A crystal with the wanted bulk modulus, picked from crystals with the rock-salt structure

We want a crystal with a bulk modulus of 193 GPa, within 9 GPa, from a list of 17 crystals with the rock-salt structure. Method: WC, program: GPAW 26.7.0, one candidate per run. Earlier calculations give the mean nearest-neighbour distance for all candidates, collected in this table.

| candidate | mean nearest-neighbour distance (Å) |
|---|---|
| PtSe | 2.614 |
| ZnO | 2.133 |
| BaO | 2.759 |
| TaC | 2.225 |
| AlP | 2.522 |
| GaN | 2.124 |
| LaS | 2.907 |
| InAs | 2.825 |
| BaSe | 3.284 |
| CeS | 2.810 |
| LaTe | 3.198 |
| CdO | 2.345 |
| LiI | 2.961 |
| ScN | 2.233 |
| InN | 2.324 |
| LiBr | 2.716 |
| PbS | 2.948 |

Earlier work on crystals with the rock-salt structure suggests a rule of thumb: where the mean nearest-neighbour distance is larger, the bulk modulus is mostly lower. We follow it here.

1. We started with PbS. Its bulk modulus comes out at 61 GPa.
2. Below target. Next is CdO, with a smaller mean nearest-neighbour distance (2.345 Å). Result: 148 GPa.
3. Too low, so we chose ZnO, with a smaller mean nearest-neighbour distance of 2.133 Å. It gives 190 GPa.

So this crystal is the one the search was after. Done after three runs.